### Screening films with (11-20) faces by ionisation energy

Which of 11 films with (11-20) faces has an ionisation energy of 6.47 eV, within 0.08 eV? The ionisation energy is calculated with PBE0@PBE in GPAW 26.7.0, one candidate at a time. Atomic positions and cells were first relaxed with PBEsol.

Each candidate's band gap is already known from earlier calculations, as listed below.

| candidate | crystal structure | film | band gap (eV) |
|---|---|---|---|
| MgZnSe2(11-20) | R3m | 6.1 Å | 4.0 |
| K4ZnAs2(11-20) | R-3m | 5.7 Å | 1.7 |
| BaHfS3(11-20) | P3m1 | 4.4 Å | 4.6 |
| GeTe(11-20) | R3m | 4.2 Å | 1.4 |
| NaNbO3(11-20) | R3c | 8.2 Å | 5.4 |
| Cd2TeSe(11-20) | P3m1 | 6.7 Å | 3.1 |
| Zn2SeS(11-20) | R3m | 5.8 Å | 3.9 |
| MgCdTe2(11-20) | P3m1 | 4.6 Å | 4.1 |
| Al2InAsP2(11-20) | P3m1 | 10.0 Å | 2.3 |
| BaAg2S2(11-20) | P-3m1 | 6.5 Å | 2.9 |
| YAlN2(11-20) | P3m1 | 3.4 Å | 3.3 |

For films with (11-20) faces, earlier results link a larger band gap to a higher ionisation energy in most cases, which helps pick the next candidate. First: Al2InAsP2(11-20). Result: 6.22 eV. Too low. Next comes Cd2TeSe(11-20), with a larger band gap of 3.1 eV. Result: 6.46 eV. That matches 6.47 eV within the tolerance. The search stops after two runs.